Searching among titanium-doped crystals for a wanted maximum gap near the Fermi level

Target: a maximum gap near the Fermi level of 3.84 eV, with a tolerance of 0.10 eV. Candidates: 14 titanium-doped crystals. Each is calculated in turn with PBEsol in the unnamed plane-wave code. The table below lists the distance to the site's neighbours for each candidate, taken from earlier calculations.

| candidate | crystal structure | defect | mean distance to neighbours (Å) |
|---|---|---|---|
| YCuO2 | R-3m | Ti-doped, cell of 28 atoms | 2.069 |
| AlBiO3 | R3c | Ti-doped, cell of 40 atoms | 2.156 |
| Na3VO4 | I-42m | Ti-doped, cell of 32 atoms | 1.814 |
| Mg2AlAgTe4 | I-42m | Ti-doped, cell of 40 atoms | 2.668 |
| Y3Al2GaIn2N8 | Cm | Ti-doped, cell of 32 atoms | 2.167 |
| Ta2O5 | Cmmm | Ti-doped, +0.8% biaxial strain in the (001) plane, cell of 42 atoms | 2.002 |
| SrMoO4 | I4_1/a | Ti-doped, cell of 24 atoms | 1.824 |
| Hf3N2O3 | Cmcm | Ti-doped, cell of 32 atoms | 2.027 |
| InBiO3 | R3c | Ti-doped, cell of 40 atoms | 2.088 |
| Li2TaNbO6 | R3 | Ti-doped, cell of 40 atoms | 1.970 |
| CaAl2O4 | P2_1/m | Ti-doped, cell of 56 atoms | 1.990 |
| Al6GaP7 | Cm | Ti-doped, cell of 42 atoms | 2.408 |
| TaNbO5 | P1 | Ti-doped, cell of 42 atoms | 1.914 |
| K3TaO8 | I-42m | Ti-doped, cell of 48 atoms | 1.991 |

Among titanium-doped crystals, a larger distance to the site's neighbours has mostly gone with a smaller maximum gap near the Fermi level in earlier results, and this guides which candidate we try.

First up is Ti-doped Hf3N2O3, which gives 2.47 eV. Because the result is too low, Ti-doped Na3VO4 is calculated next. Its distance to the site's neighbours of 1.814 Å is smaller, and it yields 3.79 eV. The value is within the tolerance, so the search ends with this crystal after two runs.